### Finding a crystal with the required band gap among crystals of space group R32 that contain oxygen

The band gap is to be 4.39 eV, within 0.10 eV, for one of 11 crystals of space group R32 that contain oxygen. Candidates are calculated singly with HSEsol, using VASP 6.6.1. The geometries used here come from relaxations with PBEsol. Known values of mean atomic mass for the candidates:

| candidate | mean atomic mass (u) |
|---|---|
| AlInO3 | 38.0 |
| ScGaO3 | 32.5 |
| LaFe3B4O12 | 27.1 |
| LaSc3B4O12 | 25.5 |
| AlGaO3 | 28.9 |
| GaInO3 | 46.5 |
| Sc2ZrPbO6 | 48.4 |
| ScIn3O6 | 48.5 |
| YScAl2O6 | 28.4 |
| ScAlO3 | 24.0 |
| ScInO3 | 41.6 |

Among crystals of space group R32 that contain oxygen, a higher mean atomic mass has mostly gone with a smaller band gap in earlier results, and we use this to choose.

We begin with ScGaO3, which gives 5.60 eV.

The value is too high. Moving to a higher mean atomic mass, ScInO3 (41.6 u) gives 4.40 eV.

This crystal therefore meets the requirement, which ends the search.